At which biaxial strain in the (100) plane does BaSrHf2O6 (P4/mmm) have a mean nearest-neighbour distance of 2.2640 Å, within 0.0020 Å? This is determined with PET-OMat-S calculations in UPET 0.3.1. Only the following settings are available for runs: -2, -1, 0, +1 and +2 %.

Starting at +1 % gives 2.2588 Å.
The current value is too low, and stretching a crystal usually moves its atoms apart. The search therefore moves to +2 %. The result there is 2.2650 Å.
That meets the target within the tolerance. The search stops here after two runs.
An interpolation between runs puts the exact value of 2.2640 Å near +1.84 %.